Which of 13 point defects in crystals that contain copper has a change in volume per atom of 14.29 % (tolerance 0.60 %)? Candidates are evaluated sequentially with rev-vdW-DF2 in VASP. For each candidate, the distance to the site's neighbours is available from earlier calculations and is given in the table below.

| candidate | crystal structure | defect | mean distance to neighbours (Å) |
|---|---|---|---|
| CuBiSCl2 | Cmcm | 16.7% Zn | 2.3561 |
| Cu2ZnSnS4 | I-4 | 25% I | 2.9083 |
| CuSnO2 | P4mm | 12.5% Ga | 1.9337 |
| VCuO4 | Imma | 25% Cr | 1.6382 |
| Al2CuAg | P4mm | 12.5% Li | 2.7969 |
| CuSn5O6 | P4mm | 8.33% N | 1.9203 |
| Nb2Al3Cu | P6_3/mmc | 25% Pd | 2.5212 |
| Li2CuAgH4O4 | P2 | Mg-doped, cell of 24 atoms | 1.9882 |
| FeCuSe2 | P4/nmm | 12.5% Co | 2.4830 |
| Ta2CuS4 | P3m1 | N-doped, cell of 28 atoms | 1.9311 |
| CuPN2 | I-42d | 25% Ge | 2.3916 |
| CuSn3O4 | P4mm | Bi-doped, cell of 32 atoms | 2.2384 |
| CuSe2O5 | C2/c | Bi-doped, cell of 32 atoms | 2.2974 |

For point defects in crystals that contain copper, a larger change in volume per atom is mostly found together with a larger distance to the site's neighbours, according to earlier results. Candidates are chosen accordingly. Starting with CuSnO2 with 12.5% Ga, the change in volume per atom is 0.61 %. The result is too low. Next is a crystal with a larger distance to the site's neighbours: Nb2Al3Cu with 25% Pd, with 2.5212 Å. It gives 0.83 %. The value falls short of the target. Cu2ZnSnS4 with 25% I, whose distance to the site's neighbours is larger at 2.9083 Å, is calculated next. It gives 14.62 %. The crystal therefore matches the target of 14.29 % within tolerance, after three runs.